At what strain along [1-100] under uniaxial stress does HfSeS (R3m) have a volume per atom of 23.097 Å³, within 0.030 Å³? PBE+D3(BJ) runs in VASP 6.6.1 are used to find out. The available settings are -2.4, -1.2, 0, +1.2 and +2.4 %, and nothing in between can be run.

Run one: 0 %, giving 22.810 Å³. Because stretching a crystal usually gives it more volume, a value that is too low calls for a move toward +2.4 %. There the result is 23.078 Å³. This lies within the tolerance. Done in two runs.